### Finding the share of Se replaced by Te that gives HfSeS (single layer) a wanted mean nearest-neighbour distance

The question here concerns HfSeS (single layer): what share of Se replaced by Te brings its mean nearest-neighbour distance to 2.648 Å, give or take 0.003 Å? Calculations with MACE-MPA-0, carried out in MACE, provide the answer. In answering it, we can draw only on calculations at 0, 33.3, 50, 83.3 and 100 %, the settings at which runs are possible.

The search opens with a run at 83.3 %, and the result is 2.635 Å. The value so far lies below the target. Since one run cannot show the direction to go, we try 50 % next and obtain 2.614 Å. The direction proved wrong, so we go to the other side, to 100 %, where the result is 2.648 Å. With this result inside the tolerance, the search stops, having taken three runs in total.